The question was at which biaxial strain in the (001) plane the density of Cu3Sn (Pmmn) reached 9.29 g/cm³, within 0.01 g/cm³. We answered it with PBEsol calculations in GPAW 26.7.0. We could run the calculations at -0.8, 0, +0.8 and +1.6 % and at no other settings.

First we tried 0 %. That gave 9.25 g/cm³. The current value was too low. The next step followed from the fact that stretching a crystal usually lowers its density. We chose -0.8 %. It gave 9.29 g/cm³. This was within the tolerance. The search stopped.